This section asks what biaxial strain in the (001) plane brings the density of Rb2CuCl4 (Cmce) to 3.240 g/cm³. A tolerance of 0.007 g/cm³ applies, and the calculations use PBEsol in VASP 6.6.1. Runs can be carried out at -1, 0, +1 and +2 %, and at no other setting.

The search begins at 0 %, which yields 3.281 g/cm³.
Because stretching a crystal usually lowers its density, the search can respond to a value that is too high in a definite way. It continues with +2 %. That run gives 3.182 g/cm³.
A straight line through the last two runs reaches the target at about +0.8 %. The nearest available setting is +1 %, which gives 3.236 g/cm³.
The target of 3.240 g/cm³ is thus met within the tolerance. The search ends after three runs.